The strain along [100] under uniaxial stress at which Cd6TeSe2S3 (Cm) reaches a target uniaxial stress

This section describes how I searched for the strain along [100] under uniaxial stress at which the uniaxial stress of Cd6TeSe2S3 (Cm) equals 0.47 GPa within 0.05 GPa, with calculations at the LDA level in VASP. Only -1, -0.5, +0.5 and +1 % can be used as settings.

A first run at -0.5 % results in -0.24 GPa. At this point the result was too low. It is known that more stretching needs more tensile stress, so the next run used +1 % and gave 0.48 GPa. The value is within the tolerance, so the search was complete after two runs.